The question is at which biaxial strain in the (100) plane the density of FeCoB2 (Amm2) reaches 7.15 g/cm³, to within 0.01 g/cm³. Calculations with GPAW 26.7.0 at the PBEsol level are used to answer it. Calculations are, however, available only at 0, +1, +2 and +3 %, so the answer must be drawn from these settings alone.

Starting at 0 %, one obtains 7.35 g/cm³.
+1 % is the setting taken next. The reasoning is straightforward: the value is at present too high, and stretching a crystal usually lowers its density. At +1 % the calculation gives 7.29 g/cm³.
On a linear estimate, the target should be met at approximately +3.3 %. The closest setting on offer is +3 %, and there the result is 7.15 g/cm³.
This falls within the tolerance, and the search concludes after three runs.